**Which of the crystals that contain bromine reaches a target longitudinal speed of sound**

Candidates from a set of 14 crystals that contain bromine are calculated one at a time with PBEsol in SIESTA, until one shows a longitudinal speed of sound of 3.457 km/s within 0.100 km/s.

The table collects the mean atomic mass of the candidates, which we know before starting.

| candidate | mean atomic mass (u) |
|---|---|
| Ag2BrCl (R-3m) | 82.77 |
| CsCdBr3 (cubic perovskite) | 97.01 |
| Na2BrCl (P4/mmm) | 40.33 |
| CsBr (CsCl type) | 106.41 |
| Cu4I3Br (P-43m) | 89.35 |
| Ca2PBr (R-3m) | 47.76 |
| Li4BrCl3 (R-3m) | 26.75 |
| Cu4IBr3 (P-43m) | 77.60 |
| Cs2Pb2I3Br3 (Cmmm) | 130.06 |
| CsBr (rock salt) | 106.41 |
| Li6BrClO2 (P4/mmm) | 18.90 |
| TlBr (CsCl type) | 142.14 |
| Li4BrN (R-3m) | 20.28 |
| KAg3Br4 (Pm-3m) | 85.29 |

Among crystals that contain bromine, a higher mean atomic mass mostly goes with a lower longitudinal speed of sound in earlier results. We use this trend to choose the next candidate.

A first calculation for Li4BrN gives 5.746 km/s. To bring the value down, we select Cu4I3Br, whose mean atomic mass of 89.35 u is higher, and obtain 3.343 km/s. The last two results place the target at a mean atomic mass of about 86.07 u on a straight line. Nearest among the remaining crystals is KAg3Br4 (85.29 u), which gave 3.043 km/s. For KAg3Br4, the value departs from the target instead of approaching it, so mean atomic mass only partly guides the choice. We proceed with further candidates. Since the result is too low, the next candidate has a lower mean atomic mass. For Cu4IBr3 (77.60 u), we obtain 3.396 km/s. This crystal meets the requirement, and no further candidates need checking.